# Finding the biaxial strain in the (001) plane that gives RbAuO2 (Cmcm) the wanted volume per atom

The question addressed here is at which biaxial strain in the (001) plane the volume per atom of RbAuO2 (Cmcm) reaches 21.843 Å³, within 0.050 Å³, and calculations with Quantum ESPRESSO 7.5 at the PBEsol level are used to answer it. Only the settings 0, +0.8, +1.6 and +2.4 % are accessible to the calculations, which restricts the comparison to these points.

A calculation at 0 % provides the starting value of 21.541 Å³. The result so far was too low, and since stretching a crystal usually gives it more volume, the next run used +0.8 %, which gave 21.843 Å³. This lies within the tolerance, and the search ended there.